## Screening tungsten-doped crystals that contain carbon for a target substitution energy

A search was undertaken among 9 tungsten-doped crystals that contain carbon for a substitution energy of 1.84 eV, within 0.07 eV. Candidates are treated individually, with PET-MAD-S 1.6 in UPET 0.3.1. For each candidate, the distance to the site's neighbours has been determined in earlier calculations. These values are as follows.

| candidate | crystal structure | defect | mean distance to neighbours (Å) |
|---|---|---|---|
| Ta2NbC3 | Immm | W-doped, cell of 30 atoms | 2.2099 |
| TaNb2CN2 | P3m1 | W-doped, cell of 24 atoms | 2.1801 |
| TaNbCN | R-3m | W-doped, cell of 32 atoms | 2.2062 |
| Zr5Al2C3 | R-3m | W-doped, cell of 30 atoms | 2.1507 |
| HfC | rock salt | W-doped, cell of 32 atoms | 2.2389 |
| Zr3Ta2C5 | R-3m | W-doped, cell of 30 atoms | 2.2568 |
| Sc2C | CdI2 type | W-doped, cell of 27 atoms | 2.0115 |
| TaVC2 | R-3m | W-doped, cell of 28 atoms | 2.1771 |
| HfTi2CN2 | P3m1 | W-doped, cell of 24 atoms | 2.2146 |

Among tungsten-doped crystals that contain carbon, earlier results indicate that a larger distance to the site's neighbours mostly goes with a higher substitution energy. The selection of candidates is guided accordingly.

The search started from W-doped Zr3Ta2C5, for which the calculated substitution energy is 2.73 eV.

As the value is too high, the search moved to a smaller distance to the site's neighbours, taking W-doped TaVC2 (2.1771 Å). The outcome was 1.77 eV.

This crystal is therefore the one sought, and the search is concluded after two runs.